## How the biaxial strain in the (010) plane sets the volume per atom of YScSi2O7 (C2)

Calculations with PBEsol, run in ABINIT, are used to find the biaxial strain in the (010) plane that brings the volume per atom of YScSi2O7 (C2) to 12.16 Å³, allowing 0.02 Å³ either way. Any answer has to come from a short list, since runs are available at 0, +1, +2 and +3 % and nowhere in between.

The opening run is made at 0 % and returns 12.06 Å³. So far the value is too low. Since stretching a crystal usually gives it more volume, the next setting to try is +2 %, which gives 12.28 Å³. A straight line through the last two runs reaches the target at about +0.9 %. The nearest available setting is +1 %, which gives 12.17 Å³. That lies within the tolerance, and no further runs are needed.

Here, for completeness, are all the calculations in the order they were done.

```
strain (%)  volume per atom (Å³)
0                          12.06
2                          12.28
1                          12.17
```